The aim is to find the share of Te replaced by Se that gives AgInTe2 (I-42d) a Poisson's ratio of 0.379, to within 0.001. Runs with PBEsol in VASP 6.6.1 settle the question. Runs are available only at the following settings: 0, 25, 50, 75 and 100 %.

The first calculation is done at 75 % and comes out at 0.372. The value is below the target, and a single run cannot tell the direction. A second run at 25 % gives 0.359. The step went in the wrong direction, so the search turns around to 100 %, which gives 0.378. That is within the tolerance of the target, so the search ends after three runs in total.

For reference, here are all the runs described above, in the order they were carried out.

```
share replaced (%)  Poisson's ratio
75                            0.372
25                            0.359
100                           0.378
```